Candidates: 10 crystals that contain copper. Target formation energy: -1.4428 eV/atom, within 0.0600 eV/atom. Method: SevenNet-0 in SevenNet, one candidate at a time.

The mean nearest-neighbour distance of every candidate is known from earlier calculations. It is listed below.

| candidate | structure | mean nearest-neighbour distance (Å) |
|---|---|---|
| Ni5Cu3 | R-3m | 2.5002 |
| Li3CuF6 | Pna2_1 | 1.9290 |
| NiCu2Ag | F-43m | 2.5735 |
| Li2Cu4BiAsO8 | P4mm | 1.9628 |
| TaCuS3 | Pnma | 2.2998 |
| In2Cu | I4/mcm | 2.8160 |
| Co4Cu | Cm | 2.4597 |
| AlCo3Cu4 | P3m1 | 2.5051 |
| InCu4Au | F-43m | 2.6222 |
| AlIn2Cu3O6 | C2/m | 1.9177 |

The choice is guided by earlier results for crystals that contain copper. There, a larger mean nearest-neighbour distance usually means a higher formation energy.

1. The search starts with NiCu2Ag. The result is 0.1958 eV/atom.
2. The value lies above the target. A candidate with a smaller mean nearest-neighbour distance is needed. Li2Cu4BiAsO8, at 1.9628 Å, gives -1.0827 eV/atom.
3. The result exceeds the target. So the search moves to a smaller mean nearest-neighbour distance, picking AlIn2Cu3O6 (1.9177 Å). The result is -1.4427 eV/atom.

The result matches -1.4428 eV/atom. This crystal is the answer.